### The formation energy across crystals that contain indium and the search for a target value

Among 13 crystals that contain indium, we look for a formation energy of -1.956 eV/atom, allowing a tolerance of 0.080 eV/atom. The formation energy is computed with PBEsol in VASP 6.6.1, one candidate at a time. The table below lists the volume per atom of the candidates, as obtained in earlier calculations.

\begin{tabular}{lrr}
\hline
candidate & structure & volume per atom (Å³) \\
\hline
In6Br3N & Fm-3m & 31.5 \\
Y2Sc2InN5 & Cm & 12.8 \\
ScInW2O8 & P-3m1 & 17.8 \\
Li4In2CoCu & R3m & 14.7 \\
In2NiAg & P2/m & 19.3 \\
ScInBi2O6 & R-3 & 14.3 \\
Zn2AlGa2InO8 & C2/m & 10.7 \\
In2AuP3 & P3m1 & 23.6 \\
InAu2Sn & Pmn2\_1 & 21.3 \\
Al2In4Sb5P & P3m1 & 31.1 \\
In3TlAs4 & P3m1 & 28.7 \\
AlInS3 & R-3c & 19.1 \\
AlIn5Ni3 & P3m1 & 18.5 \\
\hline
\end{tabular}

Among crystals that contain indium, a larger volume per atom has mostly gone together with a higher formation energy in earlier results, and the choice of candidates is guided by this.

For Li4In2CoCu, the first candidate, the formation energy comes out as -0.116 eV/atom. With the result above the target, we continue with Zn2AlGa2InO8, whose volume per atom is smaller at 10.7 Å³. It gives -1.993 eV/atom. With this result, the crystal sought has been found, after two runs in total.